**Finding a match in formation energy among crystals of three elements**

Here's a search through 15 crystals of three elements for a formation energy of -1.7987 eV/atom (tolerance 0.0800 eV/atom). Each formation energy is a MACE-MPA-0 calculation in MACE, done one candidate at a time. Here are the candidates with their known mean atomic mass:

```
candidate            mean atomic mass (u)
InBiO2 (P4mm)                          89
ZnBeS2 (P3m1)                          35
CoIrSi4 (P4/mmm)                       61
ZrTaN (P31m)                           95
BaPbO2 (R-3m)                          94
GaInTe3 (R32)                         113
NbWC (P3m1)                            96
Ta4SiC3 (Pm-3m)                        98
GaIn5As6 (Cm)                          91
Rb4SeS4 (P-43m)                        61
Co4CuRu (C2/m)                         67
In2Si3O9 (P6_3/mcm)                    33
CeZnCu (Imm2)                          90
Mg5HgO6 (P4/mmm)                       35
Si3N2O3 (Cmc2_1)                       20
```

For crystals of three elements, earlier results suggest that those with a higher mean atomic mass mostly have a higher formation energy too. That helps narrow down which candidate to try.

1. I started with Co4CuRu, which gives 0.1604 eV/atom.
2. That's above the target. Next is Si3N2O3, whose mean atomic mass is lower at 20 u, and it gives -1.8101 eV/atom.

It's within the tolerance, so this is the one. Total: two runs.